This section asks which biaxial strain in the (0001) plane gives ScGe2SbTe5 (P3m1) a density of 5.979 g/cm³, within 0.007 g/cm³. Each run is a rev-vdW-DF2 calculation in Quantum ESPRESSO 7.5. Runs are only possible at the following settings: -1, -0.5, 0, +0.5 and +1 %.

At 0 %, the starting point, the result is 6.013 g/cm³. So far the value is too high. Since stretching a crystal usually lowers its density, the next run moves to the side that this points to, with +0.5 %, and gives 5.977 g/cm³. This is close enough to the target of 5.979 g/cm³, within the tolerance, and the search ends after two runs. Between the runs, an interpolation suggests that 5.979 g/cm³ is reached exactly at about +0.472 %.